# Finding a target effective hole mass among crystals of space group Cmcm

Goal: pick, from 14 crystals of space group Cmcm, a crystal with an effective hole mass of 2.2 mₑ within 0.1 mₑ. The effective hole mass comes from PBE runs in CP2K, one candidate at a time. Earlier calculations give the band gap of each candidate, as listed below.

| candidate | band gap (eV) |
|---|---|
| RbKNiO2 | 1.1 |
| ZnGe2O5 | 1.0 |
| K2AgBi | 0.7 |
| KLiZrS3 | 1.4 |
| LiZnF3 | 4.4 |
| Ga2Tl2Te3S | 0.5 |
| Cd2SnF6 | 2.4 |
| ScBiSeO2 | 1.0 |
| LiMgF3 | 7.1 |
| Lu3NbO7 | 2.6 |
| CsCu2I3 | 1.8 |
| CsAgO | 1.5 |
| La3NbO7 | 2.9 |
| ScAlGaN3 | 1.7 |

The choice draws on earlier results for crystals of space group Cmcm: where the band gap is larger, the effective hole mass is mostly larger as well. The first calculation, for CsAgO, returns an effective hole mass of 0.8 mₑ. That is too low, so the next candidate has a larger band gap: LiZnF3, at 4.4 eV. It gives 2.3 mₑ. That result matches the target within the tolerance, and this crystal is the one the search looks for.